Picking one crystal from crystals of three elements by its elastic constant C12

Using GAM in VASP, candidates from 11 crystals of three elements are calculated in turn to find an elastic constant C12 of 110 GPa, within 4 GPa. Earlier calculations give the formation energy of every candidate:

```json
[
  {"candidate": "TaAl3Ni2", "structure": "P4/mmm", "formation energy (eV/atom)": -0.5304},
  {"candidate": "SrRhAs", "structure": "P6_3/mmc", "formation energy (eV/atom)": -0.4708},
  {"candidate": "SrCa2Te3", "structure": "P-3m1", "formation energy (eV/atom)": -1.2777},
  {"candidate": "AgPN2", "structure": "I-42d", "formation energy (eV/atom)": 0.0497},
  {"candidate": "SrIrAs", "structure": "P6_3/mmc", "formation energy (eV/atom)": -0.3322},
  {"candidate": "NbAl3Ni2", "structure": "P4/mmm", "formation energy (eV/atom)": -0.5647},
  {"candidate": "SrCa2S3", "structure": "P-3m1", "formation energy (eV/atom)": -1.8197},
  {"candidate": "SrCa2Se3", "structure": "P-3m1", "formation energy (eV/atom)": -1.6366},
  {"candidate": "Mg4Se3S", "structure": "P-43m", "formation energy (eV/atom)": -0.8712},
  {"candidate": "Al2CoNi", "structure": "Heusler", "formation energy (eV/atom)": -0.5554},
  {"candidate": "Al2NiRh", "structure": "Heusler", "formation energy (eV/atom)": -0.8114}
]
```

For crystals of three elements, earlier calculations found a higher elastic constant C12 mostly where the formation energy is higher. The next candidate is picked on that basis.

Starting with Al2NiRh: 151 GPa. Since the value is too high, SrCa2Te3 is tried next for its lower formation energy of -1.2777 eV/atom. It gives 17 GPa. A straight line through the last two results puts the target at a formation energy of about -0.9541 eV/atom. Of those left, Mg4Se3S comes nearest (-0.8712 eV/atom) and gives 37 GPa. Ending the search here. From the results so far and the guiding rule, the wanted crystal should have its formation energy between -0.8712 eV/atom and -0.8114 eV/atom. No candidate left untried falls between these values. Closest so far: Al2NiRh at 151 GPa.